The aim is to find the biaxial strain in the (001) plane at which CuPd3 (Cmmm) has a strain normal to the plane of -1.0 %, within 0.2 %. Method: MEAM in LAMMPS 22 Jul 2025. The available settings are -1.6, -0.8, +0.8 and +1.6 %, and no others can be run.

The search starts at -1.6 %, with a result of 2.1 %.

The value so far is too high. Since a crystal that is stretched in a plane usually gets thinner across it, the next setting is +0.8 %. It gives -0.9 %.

The result lies within the tolerance, so no further run is needed.